## Li2HfPbSe4 (Pmm2): the pressure required for a specified volume per atom

To locate the pressure giving a volume per atom of 22.9 Å³ (within 0.1 Å³) for Li2HfPbSe4 (Pmm2), a series of WC calculations was run in GPAW. The grid of settings comprised 0, 1, 2 and 3 GPa only.

The first run, at 1 GPa, gave 22.3 Å³. The result was too low. It is known that pressure lowers the volume per atom. The search therefore moved to 0 GPa, and this run gave 22.9 Å³. The result met the target of 22.9 Å³ within the tolerance, so no further runs were made.